The question is which of 9 films with (11-20) faces reaches an electron affinity of 0.9 eV within 0.1 eV. Each candidate gets its own PBEsol calculation in CP2K. The geometries come from an earlier relaxation with LDA.

From earlier calculations I already have the band gap for every candidate, listed below.

| candidate | crystal structure | film | band gap (eV) |
|---|---|---|---|
| Pb3TeSeS(11-20) | P3m1 | 4.3 Å | 1.5 |
| Al2Ga2As3P(11-20) | R3m | 9.8 Å | 0.7 |
| YScAlN3(11-20) | P3m1 | 4.7 Å | 0.6 |
| InGaZnO4(11-20) | R3m | 4.9 Å | 1.1 |
| LiNbO3(11-20) | R3c | 5.1 Å | 3.6 |
| Sr2CaF6(11-20) | P-3m1 | 3.9 Å | 6.1 |
| InBP2(11-20) | R3m | 3.6 Å | 1.2 |
| Al3GaAsP3(11-20) | R3m | 5.8 Å | 0.3 |
| AlGa4P5(11-20) | R3m | 7.6 Å | 1.1 |

Among films with (11-20) faces, a larger band gap has mostly gone with a smaller electron affinity in earlier results, so I let that guide which candidate to try.

1. I start with YScAlN3(11-20), which gives 2.9 eV.
2. Too high, so I move to a larger band gap and pick LiNbO3(11-20) (3.6 eV). The result is 3.2 eV.
3. Against the rule of thumb, LiNbO3(11-20) takes the value further from the target. So the band gap is not the only factor, and the search continues. To bring the value down I go to a larger band gap: Sr2CaF6(11-20) at 6.1 eV gives 0.9 eV.

So this is the one, found after three runs.